This section searches 9 crystals that contain lithium for one with a minimum direct gap of 2.776 eV, within 0.100 eV, calculating one candidate at a time with PBE in SIESTA. With PBEsol, the crystal structures had been relaxed prior to the calculations reported here. Known values of mean atomic mass for all candidates:

| candidate | structure | mean atomic mass (u) |
|---|---|---|
| Li2TaNbO6 | R3 | 38.37 |
| LiLu4AlSe8 | F-43m | 97.54 |
| LiTaGeO5 | C2/c | 42.56 |
| Na3Li3I2Cl4 | P2/m | 40.45 |
| LiHf2SbO6 | I-42m | 58.17 |
| LiAg3O2 | Ibam | 60.42 |
| LiAgBrCl | P3m1 | 57.54 |
| LiLa4GaO8 | C2/m | 54.31 |
| LiLu4AlS8 | F-43m | 70.73 |

For crystals that contain lithium, earlier results point to a trend: a higher mean atomic mass mostly comes with a smaller minimum direct gap. The choice of candidates follows it.

A first calculation, for LiHf2SbO6, yields a minimum direct gap of 1.792 eV. This is too low, so a crystal with a lower mean atomic mass comes next: LiTaGeO5, whose mean atomic mass is 42.56 u. It gives 3.752 eV. According to a straight line through the last two results, the target corresponds to a mean atomic mass near 50.33 u. LiLa4GaO8, whose mean atomic mass of 54.31 u is closest among those left, yields 2.795 eV. That is close enough to 2.776 eV, so the search stops after three runs.